The task is to find, among 11 crystals of three elements, one with a band gap within 0.2 eV of 1.7 eV. Each candidate requires a separate rSCAN calculation in GPAW 26.7.0. Before the calculations reported here, each structure was relaxed using PBE.

Values of mean atomic mass, already known for all candidates, are as follows.

```
candidate  structure  mean atomic mass (u)
YHO2          Pmn2_1                  30.5
W3MoB8          P3m1                  61.2
Al3SbP2         P3m1                  44.1
Al4CuRh       P4/mmm                  45.7
LiAgF2        Pmn2_1                  38.2
Si3Ge3N8        R-3m                  29.6
Ni5CuSe6         R-3                  69.2
MgZnO2          R-3m                  30.4
ZrSi3O8         C222                  25.3
SnSiO4          Cmmm                  35.1
Ti3Mo3C5          Cm                  44.7
```

In earlier results for crystals of three elements, the band gap mostly falls as the mean atomic mass rises: a higher mean atomic mass goes with a smaller band gap. The candidates are chosen accordingly.

Ti3Mo3C5 is calculated first. Its band gap is 0.0 eV. The value is below the target, which calls for a lower mean atomic mass. YHO2, at 30.5 u, gives 5.3 eV. A linear estimate gives about 40.1 u for the mean atomic mass required. Among the candidates not yet calculated, LiAgF2 is closest at 38.2 u. Its result is 1.6 eV. With this result the crystal matches the target of 1.7 eV within the tolerance, and the search stops.